We are looking among 12 crystals that contain vanadium for one with a maximum atomic orbital moment of 0.015 μB, to within 0.002 μB. Each candidate is calculated separately with PBEsol+SOC in VASP. The atomic positions and cell shapes used here were obtained earlier with r2SCAN. From earlier calculations we already know the maximum atomic spin moment of every candidate. Here they are:

```
candidate   structure  max. spin moment of an atom (μB)
Ca2VO4         I4/mmm                               0.7
Hf3VCo4         Im-3m                               1.6
Ti3VN4          Pm-3m                               0.6
VCo2SiGe         Cmcm                               0.8
VAu3       Cu3Au type                               2.5
ZrVO4              Pc                               1.0
V6AlSn           Pm-3                               0.2
VAu3           P4/mmm                               1.6
VO2              Pnma                               1.0
V2O3             R-3c                               1.2
V3Cu            Pm-3n                               0.2
VPt         CsCl type                               1.6
```

Earlier results tell us that for crystals that contain vanadium, the maximum atomic orbital moment is mostly larger when the maximum atomic spin moment is larger. That guides the choice here.

Our first calculation is for VO2: 0.025 μB.

Above target, so we go to Ca2VO4, whose maximum atomic spin moment is smaller at 0.7 μB. Result: 0.022 μB.

To bring the value down we choose a smaller maximum atomic spin moment: Ti3VN4 has 0.6 μB and gives 0.014 μB.

This is close enough to the target of 0.015 μB, and the search ends with this crystal after three runs.